## Screening crystals that contain calcium for a target band gap

Goal: a band gap of 1.213 eV, within 0.200 eV, among 10 crystals that contain calcium. One candidate per run, calculated with HSE06@PBE in GPAW. All calculations use structures relaxed earlier with PBEsol. Each candidate is listed with its known mean atomic mass:

```
candidate         mean atomic mass (u)
CaAu2O4 (I4_1/a)                 71.14
CaMg2Bi2 (P-3m1)                101.33
Ca3CdI2N2 (Cmm2)                 64.31
CaZr2PbS6 (Pmm2)                 62.21
Ca2SbCl (P3m1)                   59.34
CaZr2PbO6 (P4mm)                 52.57
Ca4Sb2O (I4/mmm)                 59.98
Ca2SiO4 (P-3m1)                  24.61
CaTeO4 (I4_1/a)                  38.61
CaSnB2O6 (R-3)                   27.64
```

Earlier results for crystals that contain calcium indicate that those with a higher mean atomic mass mostly have a smaller band gap, and the search uses this.

The first candidate is CaTeO4, with a band gap of 3.866 eV. Too high. A candidate with a higher mean atomic mass is next, CaAu2O4 (71.14 u), which gives 3.266 eV. To lower the result, CaMg2Bi2 is tried, with a higher mean atomic mass of 101.33 u. It gives 1.168 eV. This crystal is the match, found after three runs.